At which biaxial strain in the (11-20) plane does the minimum direct gap of ZnCd7S8 (P3m1) reach 1.136 eV, within 0.002 eV? Calculations with PBEsol in VASP are used to find out. Only the settings -0.8, 0, +0.8 and +1.6 % can be computed.

Starting at 0 %, the calculation returns 1.131 eV. This is too low, and one run does not show which direction to take. A second run at +1.6 % gives 0.995 eV. The change was in the wrong direction. A run at -0.8 %, on the other side, gives 1.136 eV. This meets the tolerance. The search is complete.